Target longitudinal speed of sound among crystals that contain germanium

Using HISS in the unnamed code, I calculate the longitudinal speed of sound of 13 crystals that contain germanium one at a time until one gives 5.269 km/s within 0.200 km/s.

The table gives the known mean atomic mass of each candidate.

\begin{tabular}{lr}
\hline
candidate & mean atomic mass (u) \\
\hline
Ca6SiGeO2 (P4/mmm) & 37.3 \\
Ca2SiGeO6 (Fm-3m) & 27.7 \\
TiPtGe (half-Heusler) & 105.2 \\
SrCaGe2O6 (Pmma) & 36.9 \\
TiMnIrGe (F-43m) & 91.9 \\
ZrMnIrGe (F-43m) & 102.8 \\
SiGeSn2O8 (I-4m2) & 38.8 \\
Ti2NiPtGe2 (P-4m2) & 82.5 \\
Ti4Ni3PtGe4 (P-43m) & 71.1 \\
NiGe2 (fluorite) & 68.0 \\
Ti2SiGeO8 (I-4m2) & 27.0 \\
TiZn2GeO6 (R3) & 34.7 \\
Ti4NiPt3Ge4 (P-43m) & 93.8 \\
\hline
\end{tabular}

Earlier results for crystals that contain germanium show that those with a higher mean atomic mass mostly have a lower longitudinal speed of sound. I used this to choose among the candidates.

Starting with Ti2SiGeO8, I obtain a longitudinal speed of sound of 9.200 km/s. That is too high, so I take a crystal with a higher mean atomic mass next: TiPtGe, with 105.2 u. It gives 5.313 km/s. This crystal meets the target of 5.269 km/s, which ends the search.